Which of 11 films with (100) faces has an ionisation energy of 5.63 eV within 0.09 eV? Ionisation energy is calculated one candidate at a time with PBE in VASP 6.6.1. From previous calculations, the candidates have the following mean nearest-neighbour distances:

| candidate | crystal structure | film | mean nearest-neighbour distance (Å) |
|---|---|---|---|
| In3Sb2As(100) | I-4m2 | 6.9 Å | 2.779 |
| HfO2(100) | P4_2/nmc | 3.6 Å | 1.989 |
| Al3As2P(100) | I-4m2 | 4.0 Å | 2.365 |
| CdHg4Te5(100) | I-4m2 | 9.4 Å | 2.814 |
| GaPO4(100) | I-4 | 10.0 Å | 1.595 |
| Ga4InP5(100) | Imm2 | 4.0 Å | 2.332 |
| LaTi2TaO8(100) | I-4m2 | 7.1 Å | 1.877 |
| Ga5Sb4As(100) | I-4m2 | 8.7 Å | 2.621 |
| AlNO4(100) | I-4 | 6.9 Å | 1.411 |
| Ag3BrCl2(100) | Immm | 6.0 Å | 2.745 |
| Al3PN2(100) | Imm2 | 5.0 Å | 1.930 |

For films with (100) faces, earlier results link a larger mean nearest-neighbour distance mostly to a lower ionisation energy. The choice of candidates follows this.

Starting with AlNO4(100): ionisation energy 6.92 eV. The value is above the target, so the next candidate has a larger mean nearest-neighbour distance. This is HfO2(100) (1.989 Å), which gives 6.19 eV. Linear estimate: mean nearest-neighbour distance of about 2.432 Å. Closest remaining candidate Al3As2P(100) (2.365 Å) gives 5.67 eV. Close enough to 5.63 eV, so this is the crystal sought.